### Search among crystals that contain caesium for a given mean nearest-neighbour distance

Among 13 crystals that contain caesium, one with a mean nearest-neighbour distance of 2.3740 Å, within 0.0300 Å, is sought. Each candidate gets its own PET-OMAD-S calculation in UPET 0.3.1. The table gives the mean atomic mass of each candidate, known in advance.

\begin{tabular}{lr}
\hline
candidate & mean atomic mass (u) \\
\hline
Cs2PdBr4 (P4/mmm) & 98.84 \\
CsCaBr3 (P6\_3/mmc) & 82.54 \\
CsSb2 (cubic Laves) & 125.48 \\
CsRbSnI6 (F-43m) & 122.05 \\
Cs2PbF6 (Fm-3m) & 65.22 \\
Cs2InAgF6 (Fm-3m) & 60.25 \\
Cs2TeI6 (Fm-3m) & 128.31 \\
CsLi3S2 (P-3m1) & 36.31 \\
Cs2GeI5Br (I4mm) & 116.98 \\
CsN3 (P4/mmm) & 43.73 \\
Cs2Ni3P2I2 (Fmm2) & 84.18 \\
CsKAgBiI4Br2 (I-4m2) & 115.63 \\
CsRbTiI3Br3 (C2) & 98.52 \\
\hline
\end{tabular}

Earlier results for crystals that contain caesium show that those with a higher mean atomic mass mostly have a larger mean nearest-neighbour distance. This guides the choice.

CsN3 is calculated first and gives 1.6948 Å.

Since the value is too low, Cs2Ni3P2I2 is tried next for its higher mean atomic mass of 84.18 u. It gives 2.5896 Å.

Following a straight line through the last two results, a mean atomic mass of about 74.43 u should fit. CsCaBr3, with 82.54 u, is the nearest remaining and gives 3.0516 Å.

For CsCaBr3 the value moved away from the target, against the rule of thumb. The mean atomic mass alone does not decide, and the search continues. Since the value is too high, Cs2InAgF6 is tried next for its lower mean atomic mass of 60.25 u. It gives 2.3443 Å.

Found after four runs: this crystal is within the tolerance of the target value.